The search concerned HfO2 (P4_2/nmc): at which share of Hf replaced by W would its lattice parameter c be 5.113 Å, within 0.005 Å? It was carried out with HSE06 in the unnamed code. No settings other than 0, 6.25, 12.5 and 25 % could be used for the runs.

Starting at 25 %, the calculation gave 5.091 Å. A value that was too low came from the first run, which had used the outermost setting. This left settings on a single side, and the run with 12.5 % that came next gave 5.114 Å. This result met the target of 5.113 Å within the tolerance, which ended the search after two runs. An interpolation between the runs placed a value of exactly 5.113 Å at about 13.04 %.